At which biaxial strain in the (001) plane does the maximum zone-centre phonon frequency without LO shift of TaC (rock salt) attain 578.8 cm⁻¹, within a tolerance of 5.0 cm⁻¹? This question is addressed by PBE calculations in CP2K 2026.2. The available runs are restricted to settings of -3, -2, -1 and 0 %.

We begin at 0 %, which gives 547.4 cm⁻¹. A result that is too low at the outermost setting leaves only one direction open. The subsequent run therefore used −1 %, for which the value was 580.8 cm⁻¹. The value thus meets the target of 578.8 cm⁻¹ within the stated tolerance, and the search ends here after two runs.